## Reaching a target density of states near the Fermi level in RbNbF3 (cubic perovskite) by adjusting the pressure

For RbNbF3 (cubic perovskite), the aim is a density of states near the Fermi level of 1.15 states/eV per atom, within 0.01 states/eV per atom. The pressure is varied, and each setting is calculated with PBE in VASP. Runs can be carried out at 0, 4, 8, 12 and 16 GPa, and at no other setting.

The search begins at 0 GPa, which yields 1.25 states/eV per atom. The first run used an extreme setting, and its value was too high. Only settings on one side therefore remain. The next run uses 8 GPa. It gives 1.08 states/eV per atom. A linear estimate based on the two most recent runs gives about 4.7 GPa. The nearest setting available is 4 GPa, and the result there is 1.15 states/eV per atom. This lies within the tolerance of the target, and the search ends.